The aim is to find, among 11 crystals of space group P-3m1, one with an elastic constant C11 of 291.11 GPa, to within 9.00 GPa. The elastic constant C11 is calculated with SevenNet-l3i5 in SevenNet, one candidate at a time.

The mean nearest-neighbour distance of each candidate, from earlier calculations, is listed below.

```
candidate   mean nearest-neighbour distance (Å)
MgCu2SiO4                                 1.880
Dy2CF2                                    2.408
CoPt2Si6                                  2.357
Co2RuSi6                                  2.296
MnNi9Pt2                                  2.535
Ca2ZrVS6                                  2.491
Ba2SrHf3O9                                2.260
Rb2ZnCoCl6                                2.678
Ba3HfSn2O9                                2.265
ZrCrSb2                                   2.785
Ga3Te2S                                   2.781
```

In crystals of space group P-3m1, as earlier results show, a lower elastic constant C11 mostly accompanies a larger mean nearest-neighbour distance. The search uses this as a guide.

First comes Dy2CF2. Its elastic constant C11 is 199.79 GPa. The last result is too low, so a crystal with a smaller mean nearest-neighbour distance comes next: Ba2SrHf3O9, at 2.260 Å. It gives 285.83 GPa. Close enough to 291.11 GPa, so this crystal is the one looked for.